This record asks which of 10 crystals of space group P6_3/mmc has a density of 4.98 g/cm³, to within 0.20 g/cm³. The density is calculated for one candidate at a time with rev-vdW-DF2 in VASP 6.6.1.

The candidates and their previously known mean atomic mass are listed here.

```
candidate  mean atomic mass (u)
InTe                     121.21
Pd2Si                     80.31
VS2                       38.35
TiTe2                    101.02
SiSe2                     62.01
HfSe2                    112.14
TiS2                      37.33
Ti2InN                    56.14
TiSe2                     68.60
H                          1.01
```

Earlier work on crystals of space group P6_3/mmc suggests that their mean atomic masses and densities mostly rise together, a higher mean atomic mass going with a higher density. That guided the selection here.

TiS2 is calculated first and gives 3.28 g/cm³. As the result falls short of the target, the next candidate has a higher mean atomic mass. SiSe2 (62.01 u) yields 5.04 g/cm³. As this is close enough to the target of 4.98 g/cm³, no further crystals were examined.